The aim is to find, among 8 crystals with the rutile structure, one whose minimum direct gap equals 2.46 eV within 0.20 eV. Candidates are calculated one at a time with PBEsol, using VASP. Values of formation energy for all candidates, known from earlier calculations, are collected in the table below.

| candidate | formation energy (eV/atom) |
|---|---|
| Na2O | -1.19 |
| ZrO2 | -3.49 |
| CaF2 | -3.90 |
| PbBr2 | -1.01 |
| PbI2 | -0.78 |
| ZnF2 | -2.30 |
| MgF2 | -3.57 |
| CaC2 | 0.12 |

Earlier results for crystals with the rutile structure show that those with a higher formation energy mostly have a smaller minimum direct gap. This guides the choice of candidates. The first candidate is PbI2, with a calculated minimum direct gap of 2.11 eV. Being below the target, the result calls for a lower formation energy. The next candidate, PbBr2 at -1.01 eV/atom, gives 2.57 eV. It is the crystal that was looked for, and the search ends here.